## Target density for BaSrZr2O6 (R3m): search over biaxial strain in the (0001) plane

Calculations with MACE-MPA-0 in MACE are used to determine the biaxial strain in the (0001) plane at which the density of BaSrZr2O6 (R3m) equals 5.398 g/cm³, within 0.010 g/cm³. Calculations are available only at the following settings: 0, +0.75, +1.5 and +2.25 %.

The search starts at 0 %, with a result of 5.522 g/cm³. It is known that stretching a crystal usually lowers its density. As the value was too high, the search moved to +1.5 %, and the result was 5.427 g/cm³. A linear estimate based on the last two runs points to about +1.96 %, and the nearest available setting, +2.25 %, yields 5.379 g/cm³. The search ends without a match. The settings +1.5 % and +2.25 % are adjacent, and their results bracket the target of 5.398 g/cm³, yet both fall outside the tolerance. The closest result, 5.379 g/cm³, belongs to +2.25 %. A straight line between the two results meets the target at approximately +1.95 %.